**ZrHf3N4 (I4/mmm): choice of biaxial strain in the (110) plane for a target density**

This entry looks for the biaxial strain in the (110) plane at which ZrHf3N4 (I4/mmm) has a density of 12.203 g/cm³, within 0.030 g/cm³. The runs use PET-OMat-S in UPET. The choice of setting is limited to -1.2, 0, +1.2 and +2.4 %.

First run: 12.041 g/cm³ at 0 %. The value so far is too low. It is known that stretching a crystal usually lowers its density. The next setting is therefore -1.2 %. It gives 12.218 g/cm³. This lies close enough to the target of 12.203 g/cm³. The search stops after two runs. Interpolation between the runs puts an exact value of 12.203 g/cm³ at about -1.10 %.